We want the band gap of WMoSe2S2 (Cm) at 1.05 eV, within 0.03 eV. Calculations with r2SCAN+D3(BJ) in the unnamed code tell us which number of layers achieves this. We restrict the search to 1, 2, 3 and 5 layers, since these are the only settings at which a run is possible.

Our first setting is 1 layer. It gives 1.63 eV.
Our first choice is the setting at one end of the range, and the result is too high. Only one side is left to search. We continue with 2 layers, which gives 1.27 eV.
The direction is right and the step too short, so we continue to 3 layers and obtain 1.13 eV.
The value approaches the target but does not reach it. At 5 layers, further along, we get 1.03 eV.
The result matches 1.05 eV within the tolerance, which ends the search.

We now collect the runs above in one table, keeping the order in which they ran.

```
layers  band gap (eV)
1                1.63
2                1.27
3                1.13
5                1.03
```